**Hunting for a particular transverse speed of sound among crystals that contain calcium**

Among 10 crystals that contain calcium, is there one whose transverse speed of sound comes to 3.281 km/s, within 0.100 km/s? The transverse speed of sound of each candidate is worked out in turn, using r2SCAN in VASP.

Previous calculations supply the mean nearest-neighbour distance of all the candidates, gathered in the table below.

```
candidate                  mean nearest-neighbour distance (Å)
Ca6SnPbO2 (Fm-3m)                                       2.6212
CaSiO3 (cubic perovskite)                               1.9355
CaTiO3 (cubic perovskite)                               2.0890
Ca5Se4S (Immm)                                          2.9285
Ca3PbF8 (Pm-3m)                                         2.3968
BaCaZr2O6 (P4/mmm)                                      2.2369
CaPb3F8 (Pm-3m)                                         2.4480
KCaF3 (cubic perovskite)                                2.3934
CaGeO3 (cubic perovskite)                               2.0243
CaCdF4 (P4/mmm)                                         2.3494
```

Looking at earlier results for crystals that contain calcium, a larger mean nearest-neighbour distance generally comes with a lower transverse speed of sound. This trend, limited to crystals that contain calcium, shapes the search. Beginning with CaSiO3, we obtain a transverse speed of sound of 6.360 km/s. Too high, so we turn to a larger mean nearest-neighbour distance, choosing Ca6SnPbO2 (2.6212 Å), which gives 3.396 km/s. The last result is too high. Going to a larger mean nearest-neighbour distance means Ca5Se4S, with 2.9285 Å, and its result is 3.237 km/s. That settles it: this is the crystal that meets the target of 3.281 km/s.